Task: find the strain along [001] under uniaxial stress at which the volume per atom of ZrNbPb2O6 (P4/mmm) reaches 13.78 Å³, within 0.01 Å³. Calculations use PBEsol in Quantum ESPRESSO. No settings other than 0, +1, +2 and +3 % can be run.

Run 1 at 0 %: 13.70 Å³. Status: the value is too low. It is known that stretching a crystal usually gives it more volume. Setting +1 % lies on the side this indicates, and its result is 13.78 Å³. The search ends at +1 %, where the value is 13.78 Å³. Two runs were needed.